The question here is at which biaxial strain in the (001) plane the density of AlIn3P4 (P-43m) comes to 4.34 g/cm³, to within 0.01 g/cm³. Calculations with r2SCAN in GPAW are used to find it. We are restricted here to a fixed set of settings, namely -2.4, -1.2, 0, +1.2 and +2.4 %.

We start with 0 % and obtain 4.24 g/cm³.

The result is too low. Physics helps with the next choice here: stretching a crystal usually lowers its density. Following this, we move to -2.4 %, which gives 4.34 g/cm³.

This value is close enough to the target, so the search is finished.